## Search for the biaxial strain in the (010) plane at which W3Mo2 (C2/m) reaches a set strain normal to the plane

At which biaxial strain in the (010) plane does the strain normal to the plane of W3Mo2 (C2/m) come to -0.682 %, within 0.200 %? I settle this with EAM calculations in LAMMPS 22 Jul 2025. The set of settings I can compute is fixed to -2, -1, +1 and +2 %, and no other setting can be checked.

I begin with a run at -2 % and obtain 1.615 %. The last run left the value too high. Given that a crystal that is stretched in a plane usually gets thinner across it, the next setting should be -1 %. With it I get 0.811 %. The linear estimate from the last two runs is about +0.9 %. The closest setting is +1 %. It gives -0.813 %. This is within the tolerance, so I stop here.